Among 8 crystals that contain potassium, we look for a band gap of 1.962 eV within 0.070 eV. Candidates are run one after another with PBEsol in Quantum ESPRESSO 7.5. The structures had been relaxed beforehand with PBE. Below, every candidate appears with its known mean atomic mass.

| candidate | structure | mean atomic mass (u) |
|---|---|---|
| K2NaNb3O9 | P3m1 | 34.93 |
| K2ReI6 | Fm-3m | 113.98 |
| K2CrTlF6 | Fm-3m | 44.86 |
| KIO4 | I4_1/a | 38.33 |
| KNaPd4O6 | R3m | 48.65 |
| KPH2 | P2_1/m | 18.02 |
| K2ReBr6 | Fm-3m | 82.65 |
| K2ReCl6 | Fm-3m | 53.01 |

For crystals that contain potassium, earlier results mostly pair a higher mean atomic mass with a smaller band gap. Candidates are picked with this in mind.

Starting from KNaPd4O6, the calculated band gap is 0.196 eV. The value lies below the target. Next is KPH2, whose mean atomic mass of 18.02 u is lower, and it gives 1.966 eV. After two runs, KPH2 gives 1.966 eV, which meets the target of 1.962 eV.